Choice of biaxial strain in the (111) plane for a target volume per atom of Ca3In (Fm-3m)

Target: a volume per atom of 32.23 Å³ for Ca3In (Fm-3m), within 0.08 Å³. The biaxial strain in the (111) plane is varied, and each run is calculated with r2SCAN in the unnamed plane-wave code. Only the settings -0.75, 0, +0.75 and +1.5 % are accessible to the calculations.

A first run at 0 % gives 32.46 Å³. Because stretching a crystal usually gives it more volume, a value that is too high points to the next setting, -0.75 %. It gives 32.05 Å³. No available setting reaches the target of 32.23 Å³ within tolerance. The results for the neighbouring settings -0.75 % and 0 % bracket it, but neither is close enough. The closest is -0.75 %, with 32.05 Å³, and a straight line between the two results reaches the target at about -0.42 %.